Target: a density of 3.726 g/cm³, within 0.300 g/cm³. Candidates: 14 crystals that contain manganese. Method: PBE in VASP 6.6.1, one candidate at a time. Candidates and their known mean atomic mass:

```
candidate,structure,mean atomic mass (u)
Li2V3MnO8,R3m,25.0
MnCuP,P4/nmm,49.8
MnFeCo2Ni4,P-4m2,57.9
MnFeNi2,I4/mmm,57.0
MnFe2Co3,Cmmm,57.2
Mn6ZnHgCN,P4/mmm,62.2
Na2MnO3,C2/m,24.8
MnFe2Ni2,I4mm,56.8
MnFe2CoNi2Pt2,C2/m,91.6
MnFeCo5Pt,Pmmm,75.1
Mn2TeSe,P3m1,79.1
Mn3Ir,P6_3/mmc,89.3
Mn6CuPt5,Pmmm,114.0
MnWO4,Cmmm,50.5
```

The search relies on a rule for crystals that contain manganese. From earlier results, those with a higher mean atomic mass mostly show a higher density. First we calculate MnFe2Co3. The density is 8.177 g/cm³. This is too high. So a crystal with a lower mean atomic mass is next: Na2MnO3, with 24.8 u. It gives 3.852 g/cm³. This crystal is the match. The search took two runs.